# Search among crystals that contain nitrogen for a target effective hole mass

This section searches 15 crystals that contain nitrogen for an effective hole mass of 0.804 mₑ, within 0.080 mₑ. Each candidate is calculated in turn with RPBE in GPAW. The structures used here come from an earlier relaxation with PBEsol.

Previous calculations provide the band gap of all candidates. The table below lists them.

| candidate | band gap (eV) |
|---|---|
| YAl2Ga4InN8 (Cm) | 1.76 |
| Mg4Hf2SiGeN8 (P1) | 2.82 |
| ScAlInN3 (P2_1) | 2.54 |
| AlGa2N3 (P6_3mc) | 2.66 |
| InAlN2 (P3m1) | 1.00 |
| B2PN (P3m1) | 0.31 |
| AlInBN3 (P2_1) | 2.40 |
| AlGa3In2N6 (Cm) | 1.21 |
| SiGe4SnN8 (C2/m) | 1.53 |
| AlGa2P2N (Imm2) | 0.51 |
| AlInAsN3 (P2_1) | 1.31 |
| GaAlN2 (C2) | 2.28 |
| YAlN2 (C2) | 2.02 |
| Li6AsN (P-6m2) | 0.55 |
| Si3N4 (P31c) | 4.77 |

Within crystals that contain nitrogen, the effective hole mass is mostly larger where the band gap is larger. This rule from earlier results directs the search.

The search starts with YAl2Ga4InN8. The result is 2.261 mₑ.

The result is too high. So the search turns to a smaller band gap. The choice is B2PN, at 0.31 eV. Its result is 0.315 mₑ.

The straight line through the last two results points to a band gap of about 0.67 eV. The next candidate is Li6AsN, at 0.55 eV. Its value is 0.433 mₑ.

This result is too low. A crystal with a larger band gap is therefore next. This is InAlN2, with a band gap of 1.00 eV. It gives 0.408 mₑ.

For InAlN2, the value went the wrong way. The band gap alone does not decide the outcome. The search continues. Since the value is too low, the next choice is SiGe4SnN8, whose band gap is larger at 1.53 eV. The result is 0.791 mₑ.

The tolerance is met. The search ends after five runs.